# Pressure as a means of setting the minimum direct gap of ScAl2Ga2N5 (R3m)

We determine the pressure at which the minimum direct gap of ScAl2Ga2N5 (R3m) reaches 2.589 eV to within 0.020 eV, using PBEsol calculations performed with VASP. Runs could be performed exclusively at 0, 2.5, 5 and 10 GPa, and no intermediate settings were considered.

An initial calculation at 2.5 GPa yields 2.666 eV.

Because the value is too high and one run alone does not reveal which way to proceed, a second calculation at 0 GPa is carried out. It returns 2.576 eV.

This falls within the tolerance, and the search is accordingly concluded.